# Searching among single layers for a chosen ionisation energy

Here we search 14 single layers for an ionisation energy of 8.23 eV, allowing 0.08 eV. The calculations use r2SCAN+rVV10 in VASP and treat one candidate at a time. The crystal structures were not relaxed with the same method. That step had already been done with PBE+D3(BJ). The following table gives the band gap for each candidate, as obtained in earlier calculations.

```json
[
  {"candidate": "TiIrBr6", "band gap (eV)": 0.6},
  {"candidate": "HfBrN", "band gap (eV)": 2.3},
  {"candidate": "MnBiSbTe4", "band gap (eV)": 0.8},
  {"candidate": "WMoS4", "band gap (eV)": 1.9},
  {"candidate": "TiBrN", "band gap (eV)": 0.9},
  {"candidate": "SbAsI6", "band gap (eV)": 2.3},
  {"candidate": "MnS2", "band gap (eV)": 0.8},
  {"candidate": "Bi5SbTe8Se", "band gap (eV)": 1.1},
  {"candidate": "ZrBrN", "band gap (eV)": 1.9},
  {"candidate": "HfNCl", "band gap (eV)": 2.6},
  {"candidate": "HfS2", "band gap (eV)": 1.5},
  {"candidate": "Si2CO2", "band gap (eV)": 3.2},
  {"candidate": "AlCl3", "band gap (eV)": 6.3},
  {"candidate": "Sc2CdSe4", "band gap (eV)": 1.6}
]
```

Earlier results for single layers show that those with a larger band gap mostly have a higher ionisation energy. We use this to guide the choice of candidates.

The calculation for HfS2 comes first and gives 6.67 eV.

We are below the target, and a crystal with a larger band gap comes next: HfNCl, at 2.6 eV. Its result is 6.42 eV.

For HfNCl, the value went the wrong way, contrary to the rule of thumb. The band gap evidently does not decide everything, and the search goes on. Since the value is too low, the next candidate should have a larger band gap. We take AlCl3, with 6.3 eV, which gives 8.28 eV.

This crystal is the one we were looking for, so the search ends here.